At which pressure does Sb2TeSe2 (R-3m) have a minimum direct gap of 0.173 eV, to within 0.010 eV? Calculations with LDA in FLEUR MaX-R8.1 are used to answer this. Relaxation of the structures had been done with HSE06+D3 before this step. For now, the runs are limited to the settings 0, 0.5, 1 and 2 GPa.

A first run at 0.5 GPa comes out at 0.340 eV. That is too high, and one run does not show which way to go, so a second run follows at 1 GPa. It gives 0.274 eV. Following a linear estimate from the last two results, the target lies near 1.77 GPa, so the next run is at 2 GPa. It gives 0.177 eV. That is close enough to 0.173 eV, and the search stops after three runs.